### Setting the minimum direct gap of Al2In2Sb3As (Pmm2) by biaxial strain in the (100) plane

The target is a minimum direct gap of 0.170 eV for Al2In2Sb3As (Pmm2), within 0.010 eV. I varied the biaxial strain in the (100) plane and calculated each setting with PBEsol in Quantum ESPRESSO 7.5. Any run would have to use one of -1.6, -0.8, 0 and +0.8 %.

At −1.6 %, the first result is 0.407 eV. Since the first run already used a setting at the end of the range, there was nowhere to go but back. Its value had been too high. I moved to −0.8 %. That run gives 0.401 eV.

The direction was right, the distance too short. The next run, at 0 %, gives 0.308 eV. A linear estimate through the last two runs points to about +1.19 %. +0.8 % is the nearest setting available, and it gives 0.173 eV. This is close enough to 0.170 eV. The search ends after four runs.